At which share of In replaced by Ga does the Poisson's ratio of InP (zinc blende) come to 0.240, within 0.003? This is answered by LDA calculations carried out in CP2K 2026.2. Results can be obtained at 0, 25, 50, 75 and 100 % and at no intermediate or additional settings.

At 0 %, a value of 0.293 is obtained.

With the end of the range already tried and found too high, the remaining settings all lay on one side. Of these, 50 % was chosen next. It gave 0.272.

Not far enough yet. The next run is made further on, at 75 %, and gives 0.258.

Continuing in the same direction, a run at 100 % gives 0.241.

This is within the tolerance, and the search ends.